**Locating the pressure at which NaBr (rock salt) reached the desired maximum zone-centre phonon frequency without LO shift**

Calculations with PBE in VASP were made to find at which pressure the maximum zone-centre phonon frequency without LO shift of NaBr (rock salt) would come to 197 cm⁻¹, with a tolerance of 4 cm⁻¹. No settings other than 0, 2, 4, 6 and 8 GPa could be used for the runs.

The first run, at 0 GPa, gave 126 cm⁻¹.

A value that was too low came from the first run, which had used the outermost setting. This left settings on a single side, and the run with 2 GPa that came next gave 152 cm⁻¹.

The last two runs, joined by a straight line, pointed to about 5.5 GPa. The next run was therefore made at 6 GPa, the nearest setting available, and gave 196 cm⁻¹.

Since the value was within the tolerance, the search concluded, having required three runs in all.